### Determination of the pressure that yields a target lattice parameter b in RbLaCuO3 (Imm2)

We determine the pressure at which the lattice parameter b of RbLaCuO3 (Imm2) reaches 4.0918 Å to within 0.0070 Å, using MACE-MPA-0 calculations performed with MACE. The set of settings at which runs were possible comprises 0, 2, 4, 6 and 8 GPa and no others.

The first run, at 0 GPa, gives 4.1357 Å. The value obtained so far is too high. Since pressure usually shortens the lattice parameters, the next run used 4 GPa, which gave 4.0535 Å. A straight line through the last two runs reaches the target at approximately 2.1 GPa. The nearest available setting, 2 GPa, gives 4.0913 Å. With 4.0913 Å at 2 GPa, the target of 4.0918 Å is reached after three runs.